This search asks which of 13 crystals that contain niobium has a density of states near the Fermi level of 1.196 states/eV per atom, within 0.010 states/eV per atom. We calculate the density of states near the Fermi level with PBEsol in VASP 6.6.1, one candidate at a time. Each candidate already has a mean nearest-neighbour distance from earlier calculations. The table collects these values.

| candidate | structure | mean nearest-neighbour distance (Å) |
|---|---|---|
| TaNbCN | Pm | 2.2221 |
| NbCrN2 | P4/mmm | 2.1086 |
| NbCrC2 | P4/mmm | 2.1373 |
| TaNb3C2N2 | Pmm2 | 2.2273 |
| HfTa2Nb2N5 | R-3m | 2.1908 |
| NbMoB4 | Pmmm | 1.9724 |
| Y2ZrNb | Pmm2 | 3.0682 |
| TaNbCN | P6_3mc | 2.1818 |
| HfNbSi2 | Pmmm | 2.6441 |
| HfTi2NbSi4 | Pmmm | 2.6108 |
| Nb2W3 | R-3m | 2.7441 |
| NbReW2 | P4mm | 2.7294 |
| Nb2B | CdI2 type | 2.2427 |

In earlier results, crystals that contain niobium whose mean nearest-neighbour distance is larger mostly show a density of states near the Fermi level that is higher. The choice of candidates relies on this. The search begins with TaNbCN (Pm), which gives 0.532 states/eV per atom. The result falls short of the target. We pick Y2ZrNb, with a larger mean nearest-neighbour distance of 3.0682 Å, and obtain 1.200 states/eV per atom. That matches the target of 1.196 states/eV per atom within the tolerance, and the search ends after two runs.